# A search of crystals of space group P31m for a specified elastic constant C44

We sought, among 16 crystals of space group P31m, a crystal with an elastic constant C44 of 20 GPa to within 3 GPa. Candidates were calculated one after another with PBEsol using the unnamed plane-wave code.

Earlier calculations provide the volume per atom for all candidates, as summarised below.

| candidate | volume per atom (Å³) |
|---|---|
| Si2GeSn | 23.9 |
| Al6PN5 | 11.7 |
| GaIn5As6 | 27.2 |
| Al2Ga3InN6 | 11.6 |
| GaIn5P6 | 24.4 |
| MgZn2Cd3O6 | 13.8 |
| Si3Ge6SnPb2 | 25.6 |
| Ta5NbC3 | 13.6 |
| In5BN6 | 13.3 |
| GaIn5N6 | 14.7 |
| Al5InP6 | 21.2 |
| Al6AsN5 | 11.9 |
| ScIn5N6 | 15.2 |
| Al5GaN6 | 10.6 |
| In6AsN5 | 17.1 |
| Cd5HgSeS5 | 25.3 |

The choice of candidates was guided by earlier results for crystals of space group P31m, in which a larger volume per atom mostly goes with a lower elastic constant C44.

1. We began with Al6AsN5, for which the elastic constant C44 is 84 GPa.
2. As the result exceeds the target, we turned to a crystal with a larger volume per atom, namely GaIn5P6 (24.4 Å³), which yields 28 GPa.
3. Fitting a straight line to the last two points, the target corresponds to a volume per atom near 26.2 Å³. Si3Ge6SnPb2, at 25.6 Å³, is the nearest candidate left and yields 28 GPa.
4. To lower the result, we selected a crystal with a larger volume per atom: GaIn5As6, at 27.2 Å³. Its calculation yields 23 GPa.

As this value matches the target within the tolerance, the search ends with this crystal, after four runs in total.